Calculations with PET-MAD-S 1.6 in UPET are used to find a thickness of a film with (10-10) faces for AlP (wurtzite). At that setting, the mean nearest-neighbour distance should equal 2.3377 Å within 0.0020 Å. Only the settings 6.7, 10, 13.4 and 16.7 Å can be computed. Values between them are not available.

A first calculation at 6.7 Å yields 2.2932 Å. The value from the first run is too low. That run used the outermost setting, so nothing lies further in that direction. We therefore turn to 13.4 Å, and obtain 2.3305 Å. The value approached the target without reaching it. We therefore go on to 16.7 Å, which yields 2.3386 Å. This is within the tolerance. No further run is needed.